Finding the biaxial strain in the (010) plane that gives Mg2ZnO3 (C2/m) a chosen minimum direct gap

Calculations with PBE in VASP are used to find the biaxial strain in the (010) plane at which the minimum direct gap of Mg2ZnO3 (C2/m) comes to 3.40 eV, within 0.01 eV. The choice is limited to -3, -2, -1 and 0 %, since these are the only settings at which runs can be made.

A first run is made at 0 %. It gives 3.18 eV. The first run used a setting at one end of the available range, and its result was too low. Only settings on one side of it remain, so the next run uses -1 %, which gives 3.31 eV. Drawing a straight line through the two latest points puts the target at roughly -1.7 %. At -2 %, the nearest available setting, the result is 3.40 eV. This meets the target of 3.40 eV within the tolerance, and no further runs are needed.